## Choosing the biaxial strain in the (100) plane that gives HfSiSe (P4/nmm) a wanted density

This search concerns HfSiSe (P4/nmm) and its density. The target is 8.597 g/cm³, with a tolerance of 0.020 g/cm³. The setting to vary is the biaxial strain in the (100) plane, and the runs use r2SCAN in GPAW. Runs can be carried out at -1, 0, +1 and +2 % and at no other settings.

At 0 %, the first run gives 8.721 g/cm³. The last value was too high. It is known that stretching a crystal usually lowers its density. We therefore try +2 %. With this setting the result is 8.495 g/cm³.

By a linear estimate, the target lies at about +1.1 %. We take the nearest available setting, +1 %. The result is 8.608 g/cm³. This value is close enough to 8.597 g/cm³. The search ends after three runs.